Finding the share of Hf replaced by Zr at which HfN (rock salt) reaches a target density

At what share of Hf replaced by Zr is the density of HfN (rock salt) equal to 14.1 g/cm³, within 0.3 g/cm³? We answer with PET-OMAD-S runs in UPET. The available settings are limited to 0, 25, 50, 75 and 100 %.

The first run, at 100 %, gives 7.4 g/cm³. Too low already at the end setting: this leaves only the settings on one side. Trying 75 % next gives 9.0 g/cm³. Still short of the target in the right direction, we move further to 25 %. It yields 12.4 g/cm³. Drawing a straight line through the last two points puts the target near 0 %. We run the nearest setting, 0 %, and get 14.1 g/cm³. This matches 14.1 g/cm³ within the tolerance, which ends the search.